Finding the biaxial strain in the (100) plane that gives TiO2 (I4_1/amd) a chosen mean nearest-neighbour distance

Suppose we need the mean nearest-neighbour distance of TiO2 (I4_1/amd) to be 1.8892 Å, within 0.0020 Å. We find the biaxial strain in the (100) plane that achieves this by calculating with PBEsol in Quantum ESPRESSO 7.5 at one setting after another. The available settings are -3, -2, -1 and 0 %. Any answer therefore has to be one of these values.

Our first calculation is at 0 %. The result is 1.9294 Å.

The result so far is too high. Since stretching a crystal usually moves its atoms apart, the next setting should lie on the side that corrects this, so we ran −2 %, which gave 1.9068 Å.

A linear estimate from the last two runs puts the target at roughly −3.6 %. The nearest setting available is −3 %, and the run there yields 1.8878 Å.

The value is within the tolerance, which completes the search after three runs.

The table below lists every run described above, in the order in which it was made.

```
strain (%)  mean nearest-neighbour distance (Å)
0                                        1.9294
−2                                       1.9068
−3                                       1.8878
```